Finding the pressure that gives Ba2TiSnO6 (P4/mmm) a chosen mean nearest-neighbour distance

For Ba2TiSnO6 (P4/mmm), the mean nearest-neighbour distance is to be brought to 2.1445 Å within 0.0050 Å by choosing the pressure. Runs use PBE in VASP. Runs are possible only at 0, 4, 8 and 16 GPa.

At 0 GPa, the first calculation gives 2.1924 Å.

4 GPa is tried next because the value so far is too high and pressure usually brings the atoms closer together. The result is 2.1750 Å.

On a linear estimate the target lies at about 11.0 GPa. The nearest setting that can be used is 8 GPa. It gives 2.1594 Å.

The step was in the right direction but fell short. A run at 16 GPa gives 2.1322 Å.

The results for 8 GPa and 16 GPa lie on either side of 2.1445 Å. These are adjacent settings, so there is nothing left to try, and neither is within the tolerance. Of the two, 16 GPa comes closer with 2.1322 Å. Interpolating linearly gives about 12.4 GPa for the target.